The lattice parameter c of GaIn2P3 (Cm) is to be brought to 10.710 Å, within 0.001 Å, by choice of the share of Ga replaced by Al. Runs at several settings are calculated with PBEsol in VASP. Only the settings 0, 25, 50, 75 and 100 % can be used for the runs.

A starting run at 0 % yields 10.703 Å. Too low a value was returned by the first run, made at an extreme setting. This left settings on a single side, of which 25 % was taken next. It gave 10.710 Å. This result is accepted, as it falls within the tolerance of the target. The search required two runs.